At what biaxial strain in the (001) plane does the volume per atom of MgF2 (rutile) come to 11.58 Å³, within 0.03 Å³? Calculations with CHGNet 0.3.0 in the chgnet package will settle this. We should keep in mind that runs can only be made at the following settings: -1.6, -0.8, 0, +0.8 and +1.6 %.

The first run, at 0 %, gives 11.30 Å³.

The value so far is too low. Since stretching a crystal usually gives it more volume, the next setting should lie on the side this indicates, and so we take +0.8 %, which gives 11.43 Å³.

A linear estimate from the last two runs puts the target at roughly +1.72 %. The nearest setting is +1.6 %, which gives 11.56 Å³.

This is within the tolerance, and the search is complete after three runs.